For ZnTe (wurtzite), we look for the biaxial strain in the (11-20) plane that gives a volume per atom of 29.52 Å³, to within 0.10 Å³. Each run is an HSE06 calculation in VASP. Only the settings -3, -1.5, 0, +1.5 and +3 % are open to calculation, and no values in between can be tried.

Starting at -1.5 %, we find 28.45 Å³. So far the value is too low. Physics gives a clear hint here: stretching a crystal usually gives it more volume. Following that hint, we move to +1.5 % and obtain 29.56 Å³.

That is close enough to the target of 29.52 Å³, so we stop. Between the runs, interpolation gives about +1.39 % as the setting for exactly 29.52 Å³.